Setting the formation energy of Zr3HfO8 (C2/m) through the share of Zr replaced by Sn

For Zr3HfO8 (C2/m), a formation energy of -2.5568 eV/atom is wanted, within 0.0700 eV/atom. The share of Zr replaced by Sn that gives it is found from PBEsol calculations in GPAW 26.7.0. Only the settings 0, 33.3, 66.7 and 100 % are available for runs.

First, 0 % is tried. It gives -3.4853 eV/atom.
Too low a value was returned by the first run. That run had been made at an extreme setting. For this reason the remaining candidates all lie on one side, and 33.3 % is taken next. The result is -3.0381 eV/atom.
By a linear estimate, about 69 % is needed. This is rounded to 66.7 %. There, -2.5963 eV/atom is obtained.
The target of -2.5568 eV/atom is therefore reached within the tolerance. The search stops here.